The task is to find, among 12 crystals of four elements, one with a volume per atom of 10.1 Å³, within 0.8 Å³. Candidates are calculated one by one with PBE in the unnamed plane-wave code. Already known for all candidates is the mean atomic mass, listed here:

```
candidate    structure  mean atomic mass (u)
ZrTi2Pb3O9        P4mm                  63.5
Sr2HfSnO6        Fm-3m                  56.8
Co3NiAu2Sn2       Fmmm                 108.4
Pb4Te2SeS         Pmmm                 149.4
Sc2TaNbO8           P2                  41.0
HfRuSn2O6         C2/m                  61.3
HfTi3CN3           R3m                  47.0
AlGaGeO5            Pc                  31.2
ZnAl6SiN8           Pm                  23.0
Li4AgAuF10        Amm2                  32.7
Zn2Hg2Te3Se        R3m                 124.2
ZnNiAgPd            Cm                  84.6
```

The choice is guided by earlier results. For crystals of four elements, a higher mean atomic mass mostly means a larger volume per atom.

The search begins with Zn2Hg2Te3Se. The result is 31.6 Å³. The result is above the target, so we pick a crystal with a lower mean atomic mass. This is ZnAl6SiN8, with 23.0 u. It yields 10.6 Å³. Its result lies within the tolerance of the target value, 10.1 Å³. This crystal is the one sought.